# The ionisation energy across sheets that contain zirconium and the search for a target value

The task is to find, among 13 sheets that contain zirconium, a crystal whose ionisation energy is 6.4 eV within 0.1 eV. The calculations use r2SCAN in VASP. They are done one candidate at a time.

The mean nearest-neighbour distance of every candidate is known from earlier calculations. Here they are.

```
candidate	mean nearest-neighbour distance (Å)
Zr4SeS7	2.576
ZrHfSe4	2.675
Zr2HfSe6	2.677
Zr3TiS8	2.499
ZrHf3Se5S3	2.596
Zr2HfS6	2.548
ZrSn2Se6	2.703
ZrS2	2.570
ZrSn2Se5S	2.659
Zr2PtSe2S4	2.479
Zr3HfTe2Se4S2	2.648
ZrTeSe	2.768
ZrHfSn2Se8	2.672
```

Among sheets that contain zirconium, a larger mean nearest-neighbour distance mostly goes with a lower ionisation energy. Earlier results show this. It guides which candidate to try next. The first candidate is Zr3HfTe2Se4S2. Its ionisation energy comes out as 5.4 eV. Below the target, so we move to a smaller mean nearest-neighbour distance. Zr2PtSe2S4 (2.479 Å) yields 6.4 eV. This crystal is the one sought. The search took two runs.